**Screening crystals that contain lithium by maximum zone-centre phonon frequency without LO shift**

We search 11 crystals that contain lithium for one with a maximum zone-centre phonon frequency without LO shift of 236 cm⁻¹, within 20 cm⁻¹. One candidate at a time is calculated with CHGNet 0.3.0 in the chgnet package.

The following table gives the mean nearest-neighbour distance of the candidates, taken from earlier calculations.

```
candidate,structure,mean nearest-neighbour distance (Å)
Li2NbBiO6,R-3,1.987
Li2TiMoO6,P4/mmm,1.999
LiZnP,half-Heusler,2.482
LiAl3,Cu3Au type,2.847
LiPt2,cubic Laves,2.786
Li2NbVO6,R-3,1.938
Li4Co3RuO8,R-3m,2.008
LiNbS2,P6_3/mmc,2.516
LiAu,CsCl type,2.715
Li3P,P6_3/mmc,2.493
Li2SnO2,P-3m1,2.099
```

For crystals that contain lithium, earlier results give a useful rule: when the mean nearest-neighbour distance is larger, the maximum zone-centre phonon frequency without LO shift is mostly lower. The choice below follows this rule.

The first calculation is for Li2NbVO6 and gives 777 cm⁻¹. To lower the result, we choose a larger mean nearest-neighbour distance. The candidate LiPt2 (2.786 Å) gives 231 cm⁻¹. This matches the target of 236 cm⁻¹ within the tolerance, so this crystal is the one we are looking for.